For BaZrO3 (cubic perovskite), the share of Ba replaced by Sr is sought at which the band gap equals 5.471 eV, within 0.009 eV. Calculations with PBE0+D3(BJ), carried out in the unnamed code, provide the answer. Before these calculations, the structures were relaxed with a different method, PBE. Calculations can be performed only at the following settings: 0, 25, 50, 75 and 100 %.

Starting at 75 %, one obtains 5.523 eV. As the result is too high and its dependence on the setting is not yet known, a second run is carried out at 25 %. The value obtained is 5.436 eV.

According to a straight line through the last two points, the target lies at about 45 %. Of the available settings, 50 % is nearest. It yields 5.474 eV. The result is thus close enough to the target, and the search is complete after three runs.